# Searching among crystals that contain aluminium for a given effective electron mass

Using PBEsol in VASP, we calculate the effective electron mass of one candidate after another from 12 crystals that contain aluminium until one comes within 0.020 mₑ of 0.093 mₑ. Each candidate's minimum direct gap, known from earlier work of this kind, is given in the table that follows.

```
candidate     structure  minimum direct gap (eV)
AlBN2             P-4m2                     2.92
AlAgMo2O8          P2/c                     1.75
Al5AsP3N           Imm2                     1.17
AlGa2In3P6         P31m                     0.96
AlN         zinc blende                     4.08
LuZr2AlO7          Imma                     1.07
AlGa5N6            P31m                     2.26
Al3B3AsN5            Cm                     1.09
MgAl4SnO8          C2/m                     1.59
AlGa4As4P         I-4m2                     0.90
LaAlAu2O4          C2/m                     1.55
ScAlAs2            P3m1                     1.59
```

The choice is guided by earlier results for crystals that contain aluminium, in which those with a larger minimum direct gap mostly have a larger effective electron mass as well.

The search begins with Al5AsP3N, for which the calculation gives 0.268 mₑ. The result is above the target. We therefore move to a smaller minimum direct gap and take AlGa2In3P6 (0.96 eV), which gives 0.130 mₑ. As the result lies above the target, the next choice is AlGa4As4P, with a smaller minimum direct gap of 0.90 eV. It gives 0.061 mₑ. The search ends here without a match. Judging by the results so far and the rule that guided the search, the crystal sought should have a minimum direct gap between 0.90 eV and 0.96 eV, yet none of the candidates still untried falls in that range. The closest result was that of AlGa4As4P, at 0.061 mₑ.